A screen of sheets that contain sulfur by electron affinity

The aim is to find, among 13 sheets that contain sulfur, a crystal with an electron affinity of 5.187 eV within 0.070 eV. Candidates are calculated one after another with PBEsol in GPAW.

The table lists the band gap of each candidate, taken from earlier calculations.

```
candidate     band gap (eV)
Pt3Se4S2                1.4
Hf4SeS7                 0.9
NbSeSCl2                1.4
Ge2Bi2S5                0.6
Ge4Te3S                 0.6
Li3Ga2InS6              2.4
CrCoS2Br2               0.0
In3Te2S                 1.8
Sb2AsPS8                0.7
ZrHfS6                  0.9
TaSeSI2                 1.3
Sn4TeSe4S3              0.7
GeSn3TeSe4S3            0.3
```

Earlier results for sheets that contain sulfur show that those with a larger band gap mostly have a smaller electron affinity. This guides the choice of candidates.

Calculating ZrHfS6 first gives an electron affinity of 4.950 eV.

The result lies below the target. The next candidate therefore has a smaller band gap: Sb2AsPS8, at 0.7 eV, which gives 4.848 eV.

Contrary to the rule of thumb, Sb2AsPS8 took the value further from the target. The band gap is clearly not all that counts, and the search continues. Since the value is too low, we turn to GeSn3TeSe4S3, with a smaller band gap of 0.3 eV. The result is 5.503 eV.

To bring the value down, the search moves to a larger band gap. With 0.6 eV, Ge2Bi2S5 is chosen, and it gives 5.150 eV.

That matches the target of 5.187 eV, so this is the crystal that was sought.